Finding the biaxial strain in the (001) plane that gives NaAg3I4 (P-43m) the wanted in-plane stress

This memo describes a search for the biaxial strain in the (001) plane at which NaAg3I4 (P-43m) has an in-plane stress of 0.11 GPa, within 0.02 GPa. Each run is a calculation with PBEsol in VASP. The available settings are limited to -1.5, -0.75, +0.75 and +1.5 %, and no runs are possible between or beyond them.

We start at -1.5 %, which gives -0.22 GPa. The value so far is too low. Since more stretching needs more tensile stress, the next run moves to -0.75 %, which gives -0.11 GPa. Drawing a straight line through the last two results gives about +0.75 % for the target. The closest setting that can be run is +0.75 %. It gives 0.10 GPa. This is within the tolerance, so the search ends here after three runs.